Finding the pressure that gives HgCdSe2 (P3m1) the change in volume per atom we want

The question here is at which pressure the change in volume per atom of HgCdSe2 (P3m1) reaches -6.2 %, within 0.3 %. We'll answer it with MACE-MPA-0 calculations in MACE. The runs are limited to 1, 2, 3 and 4 GPa, with nothing in between.

At 2 GPa, the result is -4.5 %.

The value is above the target, but one run doesn't tell us which way to move. At 1 GPa we get -2.4 %.

If you draw a straight line through the last two points, it reaches the target near 2.8 GPa. So we go to 3 GPa, the closest available, and get -6.4 %.

That lands inside the tolerance around the target of -6.2 %, so we stop.